Picking one of the crystals that contain silicon by its band gap

The question here is which of 10 crystals that contain silicon has a band gap of 2.3 eV, within 0.2 eV. The band gap is calculated with HSE06 in VASP, one candidate at a time. The structures used here come from an earlier relaxation with PBE, not with the method used for these values.

The mean atomic mass of each candidate is already known and is listed below.

| candidate | structure | mean atomic mass (u) |
|---|---|---|
| HfSi2SnSe8 | Pmmm | 82.09 |
| MgGa2SiO6 | P-6m2 | 28.78 |
| ZrHfSi2O8 | I-4 | 37.82 |
| SiGeSn3C3 | R3m | 61.61 |
| Mg4Ti2SiGeO12 | R3 | 24.28 |
| Lu2Si2O7 | C2/m | 47.10 |
| SiSnP2 | P3m1 | 52.19 |
| MoSi2 | P6_422 | 50.71 |
| Hf3SiO8 | C2/m | 57.63 |
| Si2Sn | P3m1 | 58.29 |

For crystals that contain silicon, earlier results suggest that the mean atomic mass and the band gap mostly move in opposite directions: a higher mean atomic mass tends to mean a smaller band gap. I chose the candidates with this in mind.

The first calculation, for Si2Sn, gave 0.6 eV. Since the result is below the target, I moved to a lower mean atomic mass and took Lu2Si2O7 (47.10 u), which gave 6.4 eV. The linear estimate from the last two results is a mean atomic mass of about 55.01 u. The remaining candidate nearest to that is Hf3SiO8, at 57.63 u, and it gave 4.3 eV. The short version is that the search found nothing. Its guiding rule and the values we have so far point to a mean atomic mass between 57.63 u and 58.29 u for the crystal we are after. Among the candidates still untried, none has a value in that interval. Of everything we computed, Si2Sn was nearest, at 0.6 eV.